Finding the strain along [0001] under uniaxial stress at which NbMo2N3 (P-6) reaches a given density

The question is at which strain along [0001] under uniaxial stress the density of NbMo2N3 (P-6) reaches 8.24 g/cm³, within 0.01 g/cm³. I answered it with r2SCAN calculations in VASP 6.6.1. We can only run the calculations at -1.5, -0.75, 0, +0.75 and +1.5 %.

I started at +0.75 %, which gives 8.16 g/cm³.

The value so far is too low. Since stretching a crystal usually lowers its density, the next run was 0 %, which gave 8.19 g/cm³.

From a straight line through the last two points, the target falls at about -1.25 %. At -1.5 %, the nearest setting, the result is 8.24 g/cm³.

The result is within the tolerance. The search is finished after three runs.

Below is each run mentioned so far, in the sequence in which it was carried out.

```
strain (%)  density (g/cm³)
0.75                   8.16
0                      8.19
-1.5                   8.24
```